The 10 candidates are gold-doped crystals, and the aim is a substitution energy of 5.3 eV within 0.2 eV. Calculations use r2SCAN in VASP 6.6.1, one candidate per run. Known distance to the site's neighbours of the candidates, from previous calculations:

| candidate | crystal structure | defect | mean distance to neighbours (Å) |
|---|---|---|---|
| CaMg3 | Fm-3m | Au-doped, cell of 32 atoms | 3.02 |
| MgZnGeO4 | Imma | Au-doped, cell of 28 atoms | 2.27 |
| Ni2Ge | P6_3/mmc | Au-doped, cell of 36 atoms | 2.68 |
| In2Ag | I4/mcm | Au-doped, cell of 24 atoms | 2.93 |
| TiPd2 | I4/mmm | Au-doped, cell of 27 atoms | 2.92 |
| RuB2 | Pmmn | Au-doped, cell of 24 atoms | 2.29 |
| Li2AgSn | F-43m | Au-doped, cell of 32 atoms | 2.81 |
| HgCdTe2 | P3m1 | Au-doped, cell of 36 atoms | 2.73 |
| SrZn2P2 | P-3m1 | Au-doped, cell of 30 atoms | 2.58 |
| Mg | fcc | Au-doped, cell of 27 atoms | 3.07 |

The choice was guided by earlier results for gold-doped crystals: where the distance to the site's neighbours is larger, the substitution energy is mostly lower.

Au-doped Mg is calculated first. Its substitution energy comes out as -1.1 eV. The result is too low, so a crystal with a smaller distance to the site's neighbours is taken next: Au-doped MgZnGeO4, with 2.27 Å. It gives 5.3 eV. With this, a crystal matching the target of 5.3 eV is identified. The search ends here.